# Finding the biaxial strain in its plane at which LiSbSe2 (single layer) has a given mean nearest-neighbour distance

Find the biaxial strain in its plane for which the mean nearest-neighbour distance of LiSbSe2 (single layer) equals 2.6211 Å, within 0.0020 Å. The calculations use revTPSS and run in VASP. The allowed settings are -1, 0, +1 and +2 %. We cannot run a calculation at any other setting.

First, a run at 0 %. This gives 2.6545 Å. The value is above the target. We do not yet know the direction. A second run at +1 % gives 2.6376 Å. By a linear estimate, the target is reached at about +2.0 %. We take +2 %, the nearest setting. The run gives 2.6225 Å. The target of 2.6211 Å is reached within the tolerance. The search ends after three runs.